This report tracks a search for the biaxial strain in the (010) plane that brings the volume per atom of AuPtSn8 (C222) to 26.40 Å³ within 0.07 Å³, using PBE in VASP 6.6.1. Runs are possible only at -2.4, -1.2, 0, +1.2 and +2.4 %.

The first result, at 0 %, is 25.63 Å³. The value so far is too low. Since stretching a crystal usually gives it more volume, the next run used +1.2 %, which gave 26.01 Å³.

A straight line through the last two runs reaches the target at about +2.4 %. The nearest available setting, +2.4 %, gives 26.43 Å³. This is close enough to the target, and the search ends after three runs.